Finding the pressure at which Si (diamond) reaches a given Poisson's ratio

The question is at which pressure the Poisson's ratio of Si (diamond) reaches 0.261, within 0.002. I answered it with PBEsol calculations in Quantum ESPRESSO 7.5. Settings other than 0, 1, 2 and 4 GPa cannot be run.

The first setting is 2 GPa. The result is 0.247.

Too low. One point does not tell which way to move, so the next run is at 4 GPa and gives 0.262.

The result is within the tolerance. The search is finished after two runs.

Interpolated between the runs, the value 0.261 falls at about 3.87 GPa.